We determine the pressure at which the lattice parameter a of HgBiO2 (P4mm) reaches 3.950 Å to within 0.004 Å, using PBE calculations performed with Quantum ESPRESSO 7.5. The available runs are restricted to settings of 0, 2, 4 and 8 GPa.

The search starts at 8 GPa and returns 3.915 Å. The current value is too low. As pressure usually shortens the lattice parameters, the appropriate next setting is 4 GPa, for which the calculation returned 3.952 Å. The result agrees with the target of 3.950 Å within the tolerance, which concludes the search.